Biaxial strain in the (0001) plane required for a given strain normal to the plane of SrCu2As2 (P-3m1)

At what biaxial strain in the (0001) plane does the strain normal to the plane of SrCu2As2 (P-3m1) equal -1.2 % to within 0.3 %? This is determined by r2SCAN calculations in VASP. The set of permitted settings is restricted to -2.4, -1.2, +1.2 and +2.4 %.

The first run, at -2.4 %, gives 2.4 %. The current result is too high, and a crystal that is stretched in a plane usually gets thinner across it. The search therefore moves to -1.2 %. Result: 1.2 %. A straight line through the last two runs reaches the target at about +1.2 %. The nearest available setting is +1.2 %, which gives -1.3 %. With this result the target of -1.2 % is reached within the tolerance, and the search stops.